**Locating a desired value of maximum atomic spin moment among films that contain chromium**

To find which of 11 films that contain chromium reaches a maximum atomic spin moment of 2.22 μB to within 0.08 μB, candidates were calculated in turn using PBEsol as implemented in the unnamed plane-wave code. Values of the mean nearest-neighbour distance from earlier calculations are available for all candidates and are given in the table.

| candidate | crystal structure | film | mean nearest-neighbour distance (Å) |
|---|---|---|---|
| MnCrNiPd(110) | – | 8 Å, Cr at the surface | 2.476 |
| Ti2CrN3(001) | Immm | 13.1 Å | 2.029 |
| Sr2CrO4(001) | I4/mmm | 12.5 Å | 2.086 |
| Li10V3Cr2Al5O20(100) | – | 10 Å, Cr at the surface | 1.853 |
| CrCoSi2(001) | P2_1 | 9.0 Å | 2.305 |
| Cr2Ag3AuO4(10-10) | – | 10 Å, Au at the surface | 2.038 |
| TaCrN2(010) | Cm | 4.1 Å | 1.959 |
| CsCrCl3(010) | C2/m | 10.7 Å | 2.578 |
| MnCrAs2(010) | – | 12 Å, Cr at the surface | 2.350 |
| TiCrCN(11-20) | R3m | 8.9 Å | 1.914 |
| ZrTi3CrN5(110) | I4mm | 8.6 Å | 2.018 |

In earlier results for films that contain chromium, the mean nearest-neighbour distance and the maximum atomic spin moment mostly rise together, and this relation guided which candidate came next. The search begins with MnCrNiPd(110), which gives 3.39 μB. Too high a value calls for a smaller mean nearest-neighbour distance, so Sr2CrO4(001), with 2.086 Å, follows and gives 1.48 μB. The straight line connecting the two most recent results reaches the target at a mean nearest-neighbour distance of about 2.237 Å, so CrCoSi2(001), with 2.305 Å, is calculated next. It gives 2.45 μB. The search ended without a match. Taken together, the results and the rule that guided the search place the sought crystal at a mean nearest-neighbour distance between 2.086 Å and 2.305 Å, yet none of the remaining candidates falls within that interval. The closest value obtained was that of CrCoSi2(001), at 2.45 μB.